### Setting pressure so that H9C14I (Pnma) has the wanted lattice parameter b

Question: at which pressure does the lattice parameter b of H9C14I (Pnma) reach 9.54 Å, within 0.04 Å? Answered with rVV10 calculations in the unnamed plane-wave code. Runs are limited to 0, 1.5, 3 and 6 GPa.

Initial setting 1.5 GPa gives 9.19 Å.

The last result is too low, and pressure usually shortens the lattice parameters. The next run therefore uses 0 GPa and gives 9.55 Å.

This is within the tolerance, so the search ends.

By interpolation, 9.54 Å exactly would fall at about 0.04 GPa.